Band gap of SiGeSn2O8 (Cmmm) as a function of strain along [001] under uniaxial stress

This part of the data set records a search for the strain along [001] under uniaxial stress that brings the band gap of SiGeSn2O8 (Cmmm) to 1.354 eV, to within 0.010 eV, using calculations with PBEsol in Quantum ESPRESSO. The settings available for runs are -2.4, -1.2, 0, +1.2 and +2.4 %, and each run uses exactly one of them.

The first run, at +2.4 %, gives 1.292 eV.

The search began at one end of the settings, where the result turned out too low. Only one direction was left open after that, and the following run, at 0 %, gave 1.431 eV.

A linear estimate from the last two runs places the target near +1.3 %, so the next run is made at the nearest available setting, +1.2 %. It yields 1.361 eV.

This is within the tolerance of the target, so the search ended here after three runs.